Calculations with PBEsol, performed in GPAW, are used to determine the biaxial strain in the (001) plane at which BaS (rock salt) attains a volume per atom of 32.0 Å³, to within 0.1 Å³. The set of settings at which calculations were possible is limited to 0, +0.8, +1.6 and +2.4 %.

A first run is made at +1.6 %, giving 32.9 Å³.

Given that the present result is too high, and given that stretching a crystal usually gives it more volume, the appropriate next setting is +0.8 %. It gives 32.4 Å³.

Drawing a straight line through the two most recent results suggests about +0.16 %. The run is therefore made at 0 %, the nearest available setting, and yields 32.0 Å³.

This value meets the target of 32.0 Å³ within the tolerance, so no further runs are required.